Target: an effective hole mass of 4.479 mₑ for H4CN2O (P-42_1m), to within 0.030 mₑ. Variable: pressure. Calculations: rVV10, VASP. Calculations are available only at 0, 2, 4 and 6 GPa.

An initial calculation at 0 GPa gives 4.742 mₑ. Run 1 was placed at a boundary setting and returned a value above the target. All remaining candidates lie on one side of it. The next run, at 2 GPa, returned 4.465 mₑ. This satisfies the tolerance for the target value 4.479 mₑ, and the search ends after two runs.